# Crystals that contain calcium with a prescribed formation energy

Which of 12 crystals that contain calcium has a formation energy of -2.091 eV/atom, within 0.090 eV/atom? Candidates are calculated one after another with PBEsol in VASP. Known values of the mean nearest-neighbour distance from earlier calculations are collected for all candidates here.

```
candidate           mean nearest-neighbour distance (Å)
CaMg2BiN (P4/mmm)                                2.4359
CaMgInAgSe4 (I-4)                                2.6088
Ca2CrNiO6 (P4/mmm)                               1.9710
CaBiAsO6 (P312)                                  1.9509
Ca2RuO4 (Cmce)                                   2.0526
CaPbO2 (P-6m2)                                   2.4510
CaIn3 (Cu3Au type)                               3.2786
CaH2 (fluorite)                                  2.3242
CaTe (rock salt)                                 3.1499
SrCaScReO6 (F-43m)                               2.1226
Ba3CaNb2O9 (P-3m1)                               2.1735
CaGa2Te4 (Cccm)                                  2.7282
```

For crystals that contain calcium, earlier results show that the formation energy is mostly higher where the mean nearest-neighbour distance is larger. This rule guides which candidate comes next.

1. The first candidate is CaGa2Te4, with a formation energy of -0.663 eV/atom.
2. Too high a value calls for a smaller mean nearest-neighbour distance. The candidate Ca2CrNiO6, with 1.9710 Å, is calculated next and gives -2.096 eV/atom.

With this result, the crystal sought has been found, and the search stops after two runs.